Screening crystals of space group R3c by elastic constant C44

Using SevenNet-l3i5 in SevenNet, we searched among 14 crystals of space group R3c for one whose elastic constant C44 is 53.00 GPa, allowing a deviation of 3.00 GPa, and calculated the candidates one by one.

Previous calculations provide the formation energy for all candidates, which are summarised in the table that follows.

\begin{tabular}{lr}
\hline
candidate & formation energy (eV/atom) \\
\hline
RuBiO3 & -0.9342 \\
GdGaO3 & -2.6247 \\
LiTaO3 & -2.7095 \\
PbGeO3 & -1.3069 \\
Na3AsSe3 & -0.8144 \\
Au3AsSe3 & -0.0641 \\
AlInO3 & -2.2329 \\
Cu3AsSe3 & -0.0703 \\
ScAlO3 & -3.2310 \\
ScInO3 & -2.5238 \\
TiAlO3 & -2.8600 \\
ZnSiO3 & -1.9912 \\
HfZnO3 & -2.6399 \\
ZrZnO3 & -2.4943 \\
\hline
\end{tabular}

Earlier results for crystals of space group R3c show that those with a higher formation energy mostly have a lower elastic constant C44, and this was used to guide the choice of candidates. For HfZnO3, the first candidate, the elastic constant C44 turned out to be 70.02 GPa. The result was too high. We therefore chose a candidate with a higher formation energy, ZnSiO3 with -1.9912 eV/atom, and obtained 106.53 GPa. The result for ZnSiO3 moved away from the target, contrary to the rule of thumb, so the formation energy is evidently not all that counts. We continued the search from there. Since the value lay above the target, the next candidate was Cu3AsSe3, which has a higher formation energy of -0.0703 eV/atom, and its calculation returned 12.40 GPa. A straight line through the last two results puts the target at a formation energy of about -0.8988 eV/atom. Of the remaining candidates, RuBiO3 comes nearest with -0.9342 eV/atom, and it gave 54.88 GPa. This is the crystal that was sought, so the search ended here after four runs.